Here the pressure is varied until the calculated volume per atom of Fe3Pt (Cu3Au type) lies within 0.040 Å³ of 12.881 Å³. All runs use MACE-MPA-0 in MACE. No runs can be made between the listed settings, which are 0, 3, 6, 9 and 12 GPa.

The first run, at 0 GPa, gives 13.085 Å³. The latest result is too high. The next setting is taken from the side indicated by the fact that pressure lowers the volume per atom, so the search proceeds to 6 GPa, where the value is 12.642 Å³.

From the last two points, a linear estimate places the target at roughly 2.8 GPa. The run at 3 GPa, the closest setting on offer, returns 12.854 Å³. The result is within the tolerance, so the workflow accepts it and stops the search.